We seek the biaxial strain in the (010) plane for which the strain normal to the plane of Ti2Ni2SiGe (P2_1/m) equals 0.967 % within 0.090 %. The calculations are done with r2SCAN using VASP 6.6.1. The set of possible settings was limited to -1, -0.5, +0.5 and +1 %.

A first calculation at +1 % returns -0.915 %. The value obtained so far is too low. Since a crystal that is stretched in a plane usually gets thinner across it, the search moves to +0.5 %. This run gives -0.454 %. By a linear estimate, the target lies at roughly -1.04 %. The run is made at -1 %, the nearest available setting. It returns 0.928 %. The tolerance is met, and the search stops after three runs.